## Finding the pressure that gives LiNb2HO6 (R3) a set lattice parameter a

The pressure is sought at which the lattice parameter a of LiNb2HO6 (R3) comes to 4.8319 Å (tolerance 0.0030 Å). Method: PBEsol in VASP 6.6.1. The available settings are 0, 1.5, 3 and 6 GPa, and no others.

At 6 GPa: 4.7934 Å. The value is too low. Since pressure usually shortens the lattice parameters, the next setting is 1.5 GPa, which gives 4.8328 Å.

The target of 4.8319 Å is met within the tolerance, and the search stops here. Between the runs, an interpolation puts exactly 4.8319 Å at about 1.60 GPa.